The biaxial strain in the (0001) plane required for a given band gap of La2O3 (P-3m1)

Calculations with HSE06 in Quantum ESPRESSO are used to find the biaxial strain in the (0001) plane at which the band gap of La2O3 (P-3m1) comes to 4.940 eV, allowing a deviation of 0.020 eV. Structural relaxation preceded these calculations and was carried out with PBE. Only the settings 0, +1, +2 and +3 % are accessible to calculation.

The search begins at 0 %, where the value obtained is 5.281 eV. The next run uses +2 % and gives 5.046 eV. It was chosen because the first run, at a setting at one end of the range, had given a value that was too high, which left only settings on one side.

A straight line through the last two runs reaches the target at about +2.9 %. The nearest available setting is +3 %, which gives 4.932 eV. The deviation from the target is within the tolerance, and the search ends here.